This section follows a search through 13 crystals that contain sulfur for a density of 3.06 g/cm³, with a tolerance of 0.10 g/cm³, where each candidate was calculated in turn with r2SCAN in VASP 6.6.1. The mean atomic mass, already known for each candidate, is listed in the following table.

| candidate | structure | mean atomic mass (u) |
|---|---|---|
| Zr2SO | P-6m2 | 57.6 |
| In2CdSeS3 | P1 | 73.9 |
| Zn2CdHg2S5 | Imm2 | 80.5 |
| Rb2Sr8Si3S5 | Fmm2 | 62.0 |
| Na4Mg2SeS3 | Amm2 | 31.6 |
| ZnCu2PbS4 | Pmn2_1 | 66.0 |
| BeS | NiAs type | 20.5 |
| RbAu3S2 | C2/m | 123.4 |
| MgZnS2 | Cm | 38.5 |
| Mg2Zn3TeS4 | R3m | 50.1 |
| TiPdTe2S2 | P2/m | 78.9 |
| Ba2SnPbS4 | P2_1 | 91.1 |
| Sr6Si2SO | C2/m | 63.0 |

Among crystals that contain sulfur, a higher mean atomic mass has mostly gone along with a higher density in earlier results, which served as a guide in this search.

The search begins with Rb2Sr8Si3S5, which gives a density of 3.26 g/cm³. To bring the value down, the search moves to a lower mean atomic mass and takes Mg2Zn3TeS4 (50.1 u), which gives 3.69 g/cm³. With Mg2Zn3TeS4, the value moves away from the target rather than toward it, so the mean atomic mass cannot be the whole story. The search therefore continues. Since the result lies above the target, the next candidate has a lower mean atomic mass. It is MgZnS2, at 38.5 u, and it gives 3.03 g/cm³. The value is close enough to 3.06 g/cm³ to identify this crystal as the one sought, after three runs.